Finding the strain along [001] under uniaxial stress that gives Al4SbAsP2 (Pmm2) a chosen band gap

The task here is to find the strain along [001] under uniaxial stress that brings the band gap of Al4SbAsP2 (Pmm2) to 0.691 eV, with a tolerance of 0.020 eV. The answer comes from calculations with PBE using CP2K 2026.2. Calculations are available only at the following settings: -1.5, 0, +1.5 and +3 %.

A first run at 0 % yields 0.645 eV. The result is too low, but one run says nothing about the direction. A second run at +3 % gives 0.475 eV.

If we draw a straight line through the last two results, it meets the target near −0.8 %. We run at −1.5 %, the closest setting available, and obtain 0.735 eV. Neither −1.5 % nor 0 % reaches 0.691 eV within the tolerance, although the target lies between their results and no setting lies between them. We therefore report −1.5 %, with 0.735 eV, as the closest. Linear interpolation suggests the target would be met at about −0.8 %.